The question here is at which pressure the lattice parameter b of Ce3ZrO8 (C2/m) reaches 3.67 Å, within 0.01 Å. We answer it with PBEsol calculations in the unnamed plane-wave code. The available settings are limited to 0, 5, 10 and 20 GPa.

Starting at 0 GPa, the result is 3.77 Å. Our current value is too high, and pressure usually shortens the lattice parameters. The search therefore moves to 10 GPa, which gives 3.72 Å. From a straight line through the previous two runs, the estimate is about 20.0 GPa. The next run is at 20 GPa, as near to it as we can get, giving 3.67 Å. The result is close enough to the target, so we are done after three runs.